**Screening crystals that contain titanium for a given density**

The aim was to find, among 12 crystals that contain titanium, a crystal whose density is 6.7 g/cm³ to within 0.1 g/cm³. Each candidate was calculated separately using r2SCAN+D3(BJ)-ATM in the unnamed code. Each candidate's mean atomic mass, which was available beforehand, is given below.

```json
[
  {"candidate": "ZrTiN2 (C2)", "mean atomic mass (u)": 41.8},
  {"candidate": "TiO2 (rutile)", "mean atomic mass (u)": 26.6},
  {"candidate": "TiSi (Pnma)", "mean atomic mass (u)": 38.0},
  {"candidate": "TiVS4 (P-3m1)", "mean atomic mass (u)": 37.8},
  {"candidate": "Ba2ZrTiO6 (Fm-3m)", "mean atomic mass (u)": 51.0},
  {"candidate": "ZrTiN2 (Cm)", "mean atomic mass (u)": 41.8},
  {"candidate": "BaTiO3 (Amm2)", "mean atomic mass (u)": 46.6},
  {"candidate": "TiS2 (I4_1/amd)", "mean atomic mass (u)": 37.3},
  {"candidate": "ZrTiN2 (P4/mmm)", "mean atomic mass (u)": 41.8},
  {"candidate": "SrTiO3 (cubic perovskite)", "mean atomic mass (u)": 36.7},
  {"candidate": "Ba2TiSnO6 (Fm-3m)", "mean atomic mass (u)": 53.7},
  {"candidate": "TiO2 (I4_1/amd)", "mean atomic mass (u)": 26.6}
]
```

The choice of the next candidate is guided by earlier results for crystals that contain titanium, in which a higher mean atomic mass mostly coincided with a higher density.

Starting with BaTiO3, the result is 6.0 g/cm³. That is too low, so the next candidate should have a higher mean atomic mass: Ba2ZrTiO6, at 51.0 u. It gave 6.2 g/cm³. Since the result is below the target, I chose a crystal with a higher mean atomic mass, namely Ba2TiSnO6 (53.7 u), which gave 6.7 g/cm³. The result agrees with 6.7 g/cm³, which identifies this crystal as the one sought.